Which of the 11 crystals of space group I-4m2 has an effective hole mass of 0.8 mₑ, to within 0.1 mₑ? Calculations with r2SCAN in VASP 6.6.1 answer this, taking one candidate at a time. Values of minimum direct gap for the candidates, from earlier calculations:

```
candidate   minimum direct gap (eV)
AlB2N3                          4.2
Al2GaAs3                        1.7
Al2GaSb3                        1.0
Al2AgAsSe2                      1.4
Zr2SiGeO8                       5.4
Mg3Hg2S5                        1.4
Al2GaP3                         2.2
Ga2InAs3                        0.5
AlGa2As2N                       0.4
ScTaSiGeO8                      4.6
Sc3Ge2N3O4                      2.5
```

Rule from earlier results, limited to crystals of space group I-4m2: a larger minimum direct gap mostly goes with a larger effective hole mass. This rule guides the choice. The first run, on Al2GaP3, yields 0.3 mₑ. Too low. Next: AlB2N3, with a larger minimum direct gap (4.2 eV). Result: 0.8 mₑ. This crystal is the one sought, and the search ends after two runs.